The aim is to find the biaxial strain in the (0001) plane at which the volume per atom of Mg2AsCl (R3m) reaches 26.00 Å³, to within 0.08 Å³. This is determined from calculations with LAK in VASP 6.6.1. Runs can be carried out at -3, -1.5, 0, +1.5 and +3 %, and nowhere in between.

A first run at 0 % yields 26.81 Å³.

At this stage the result is too high. It is known that stretching a crystal usually gives it more volume, so the search moved to −3 %, which gave 26.01 Å³.

That is close enough to the target of 26.00 Å³, and the search stops after two runs.